Determination of the share of In replaced by Al at which GaIn3O6 (R3) attains a prescribed maximum zone-centre vibration frequency

The question addressed here is which share of In replaced by Al yields a maximum zone-centre vibration frequency of 689 cm⁻¹ for GaIn3O6 (R3), within 6 cm⁻¹. It is answered by MACE-MPA-0+D3(BJ) calculations in MACE. Runs are possible at 0, 33.3, 66.7 and 100 % only, and no other settings were considered.

A first run at 100 % gives 728 cm⁻¹. With the first run placed at the extreme setting and its value too high, all remaining candidates lay on one side. Of these, 66.7 % was calculated next and yielded 693 cm⁻¹. The result therefore agrees with the target of 689 cm⁻¹ within the tolerance, so no further runs were made. In total, two runs were required.